**Search among films that contain gallium for a specified ionisation energy**

The aim is to find which of 15 films that contain gallium has an ionisation energy of 4.90 eV, to within 0.09 eV. The ionisation energy is calculated for one candidate at a time with WC in GPAW. Prior to these calculations, all structures had been relaxed using PBEsol. The band gap of each candidate is known from earlier calculations and is listed below.

| candidate | crystal structure | film | band gap (eV) |
|---|---|---|---|
| Ga2O3(100) | C2/m | 17.9 Å | 2.103 |
| Al2GaP3(11-20) | P3m1 | 9.7 Å | 0.899 |
| GaInAsP(010) | Pm | 18.3 Å | 0.912 |
| Ga2AsN(11-20) | – | 7 Å, As at the surface | 0.630 |
| Al2Ga3AsP4(010) | Cm | 7.8 Å | 1.157 |
| AlGaO3(11-20) | R3c | 9.8 Å | 2.279 |
| Al2GaIn2P5(010) | Cm | 4.0 Å | 1.986 |
| GaAlN2(11-20) | R3m | 9.4 Å | 2.111 |
| GaInN2(010) | – | 12 Å, In at the surface | 0.557 |
| Ga3InSbAs3(010) | Cm | 6.3 Å | 0.173 |
| GaCl2(001) | Pnna | 4.7 Å | 4.168 |
| Ga4AsPN2(11-20) | – | 7 Å, P at the surface | 0.652 |
| AlGaPN(11-20) | P3m1 | 3.5 Å | 2.433 |
| LiGaO2(11-20) | R-3m | 5.8 Å | 2.551 |
| Ga3As2P(100) | Pmn2_1 | 4.0 Å | 1.638 |

The choice is guided by earlier results for films that contain gallium, in which a larger band gap usually accompanies a higher ionisation energy.

1. A first calculation, for Al2GaP3(11-20), returns 5.60 eV.
2. With the value above the target, a candidate with a smaller band gap is needed, and Ga3InSbAs3(010) (0.173 eV) gives 4.93 eV.

This crystal is therefore the one being looked for.